### Finding a crystal with a given ionisation energy among films that contain mercury

We searched 10 films that contain mercury for one with an ionisation energy of 5.754 eV, within 0.030 eV, computing the ionisation energy of each candidate in turn with r2SCAN in the unnamed plane-wave code.

Earlier calculations provide the mean nearest-neighbour distance for the candidates, as summarised in the table.

| candidate | crystal structure | film | mean nearest-neighbour distance (Å) |
|---|---|---|---|
| InHgPSe(11-20) | R3m | 6.3 Å | 2.520 |
| Zn3Hg2S5(11-20) | R3m | 3.9 Å | 2.302 |
| Cd4HgTe4Se(100) | Imm2 | 6.8 Å | 2.729 |
| Cd2Hg2Te3Se(11-20) | R3m | 6.9 Å | 2.726 |
| Ga10Hg5Se6S4(010) | – | 9 Å, S at the surface | 2.513 |
| Zn3Hg2SeS4(11-20) | R3m | 4.0 Å | 2.317 |
| HgTe(110) | zinc blende | 9.2 Å | 2.768 |
| CdHgTeS(11-20) | R3m | 6.7 Å | 2.577 |
| MgZn2Hg2Te5(100) | I-4m2 | 6.7 Å | 2.692 |
| ZnHg2TeS2(100) | Imm2 | 6.4 Å | 2.430 |

Earlier results for films that contain mercury show that those with a larger mean nearest-neighbour distance mostly have a lower ionisation energy, which guides the choice among these candidates.

The first candidate is MgZn2Hg2Te5(100), whose ionisation energy comes out as 5.145 eV.

The result is under the target, so the next choice was ZnHg2TeS2(100), with its smaller mean nearest-neighbour distance of 2.430 Å. It gives 5.748 eV.

This is within the tolerance, so the crystal sought has been found after two runs.